We search 10 crystals that contain indium for a crystal with a mean nearest-neighbour distance of 2.63 Å, accepting deviations up to 0.02 Å. Each candidate is calculated separately with optB88-vdW in Quantum ESPRESSO 7.5.

The table below gives the known mean atomic mass of all candidates.

```
candidate             mean atomic mass (u)
LiInTe2 (R3m)                         94.2
AlIn2P3 (I-4m2)                       58.3
GaInSb2 (P3m1)                       107.0
In3As2P (I-4m2)                       87.5
InN (rock salt)                       64.4
AlIn2As3 (I-4m2)                      80.2
In2AgAsSe2 (I-4m2)                    95.1
ScAl2InN4 (I-4)                       33.7
Li2InPd (F-43m)                       58.8
AlInC (half-Heusler)                  51.3
```

Among crystals that contain indium, a higher mean atomic mass has in earlier results mostly gone together with a larger mean nearest-neighbour distance. The search uses this to decide which candidate to try.

For In2AgAsSe2, with which the search opens, the result is 2.66 Å. Because the last result is too high, we move to LiInTe2, whose mean atomic mass of 94.2 u is lower. The calculation yields 2.74 Å. The result for LiInTe2 moved away from the target, contrary to the rule of thumb, so the mean atomic mass is evidently not the only factor. The search continues nonetheless. To bring the value down toward the target, a crystal with a lower mean atomic mass is chosen next: AlIn2As3, at 80.2 u, which gives 2.58 Å. From the last two results on a straight line, the target lies at about 84.6 u in mean atomic mass. The run on In3As2P (87.5 u) gives 2.63 Å. That agrees with the target of 2.63 Å closely enough, so this is the crystal in question, and the search stops.